## The strain along [100] under uniaxial stress required for a given volume per atom of SiGe5Sn2 (Pm)

The question considered here is at which strain along [100] under uniaxial stress the volume per atom of SiGe5Sn2 (Pm) reaches 26.728 Å³, to within 0.030 Å³. It is answered by calculations with PBE in VASP. It should be understood that results can be obtained solely at 0, +1.5, +3 and +4.5 %.

Starting at 0 %, one obtains 26.491 Å³.

The value obtained so far is too low. Since stretching a crystal usually gives it more volume, the next run is made at +1.5 %, which gives 26.710 Å³. This value lies within the tolerance, so no further runs are needed.